Share of Hg replaced by Pb as a control on the volume per atom of HgSe (zinc blende)

Which share of Hg replaced by Pb gives HgSe (zinc blende) a volume per atom of 39.426 Å³, within 0.500 Å³, is the question here, and calculations with r2SCAN+rVV10+SOC in the unnamed code settle it. Runs are available at 0, 25, 50, 75 and 100 % and at no other settings.

We begin at 50 % and obtain 33.636 Å³. The value lies below the target. One run alone does not reveal the direction, so we try 75 % next and obtain 36.419 Å³. The direction is right, but the step falls short. At 100 %, further along, we obtain 39.307 Å³. This is within the tolerance of the target value, so the search ends.

The table below lists every run described above, in the order in which it was made.

| share replaced (%) | volume per atom (Å³) |
|---|---|
| 50 | 33.636 |
| 75 | 36.419 |
| 100 | 39.307 |